At what pressure does AlSbO4 (P3_121) reach a lattice parameter c of 11.7522 Å, within 0.0200 Å? I worked it out with PBE calculations in VASP 6.6.1. Runs are only possible at 0, 1.5, 3 and 6 GPa, so I'll stick to those.

I started at 0 GPa and got 12.0033 Å. The result so far is too high, and pressure usually shortens the lattice parameters. That points to 3 GPa, and the run there gave 11.7624 Å. That is within the tolerance, so I stopped there.